The lattice parameter c of AlBiAsP (Pmm2) depends on the pressure. We seek the setting that gives 6.273 Å, within 0.002 Å, using calculations with PBEsol in GPAW. The search is restricted to the settings at which runs can be performed, namely 0, 0.5, 1 and 2 GPa.

We begin at 0 GPa, which yields 6.282 Å.

As the value found so far is too high and pressure usually shortens the lattice parameters, the search continues with 1 GPa. The result at this setting is 6.263 Å.

A linear estimate from the last two results places the target near 0.47 GPa. We therefore run at 0.5 GPa, the nearest setting available, and obtain 6.272 Å.

With 6.272 Å at 0.5 GPa, the target is met. The search required three runs.